## Screening crystals that contain thallium for a given elastic constant C13

Which of 12 crystals that contain thallium has an elastic constant C13 of 35.6 GPa, within 1.0 GPa? The elastic constant C13 is calculated with PET-OMAD-S in UPET, one candidate at a time. Earlier calculations give the formation energy of each candidate. The table lists these values.

| candidate | formation energy (eV/atom) |
|---|---|
| AlTlSb2 (P-4m2) | 0.045 |
| Cs2InTlCl6 (P4/mmm) | -1.423 |
| Tl3SbSe3 (R3m) | -0.296 |
| TlSbTe2 (R-3m) | -0.200 |
| TlCN2 (P6_3/mmc) | 0.359 |
| TlAu3IN (P3m1) | 0.421 |
| LaTlAsCl (R3m) | -1.224 |
| InTlS2 (I4/mcm) | -0.519 |
| Tl2PdSi2 (P-3m1) | 0.148 |
| TlBiS2 (R-3m) | -0.436 |
| TlCuSe2 (I-42d) | -0.205 |
| Tl3BiSe3 (R3m) | -0.308 |

Earlier results for crystals that contain thallium show that those with a higher formation energy mostly have a higher elastic constant C13. This guides the choice of candidate. We start with Tl2PdSi2. The calculated elastic constant C13 is 48.5 GPa. The result is too high. We turn to a lower formation energy and choose TlBiS2 (-0.436 eV/atom). It yields 31.9 GPa. The last two results suggest, on a straight line, a formation energy of about -0.306 eV/atom. So Tl3BiSe3 comes next, with -0.308 eV/atom. It gives 18.5 GPa. For Tl3BiSe3, the value moved away from the target, contrary to the rule of thumb. The formation energy alone does not decide the result. We continue. Since the result is too low, AlTlSb2 comes next. Its formation energy of 0.045 eV/atom is higher. The calculation gives 35.3 GPa. This is the crystal that was sought.